The goal is the pressure that brings the longitudinal speed of sound of C (diamond) to 18.35 km/s, with a tolerance of 0.02 km/s. The runs use PBEsol in Quantum ESPRESSO 7.5. Our setup supports runs at 0, 3, 6, 9 and 12 GPa only.

The first run, at 0 GPa, gives 18.03 km/s. Because the first run already sits at an extreme setting and its value is too low, the search can only move in one direction. The next run takes 6 GPa and yields 18.20 km/s. A straight line through the last two runs reaches the target at about 11.3 GPa. The nearest available setting is 12 GPa, which gives 18.36 km/s. This lies within the tolerance of the target, so the search ends here.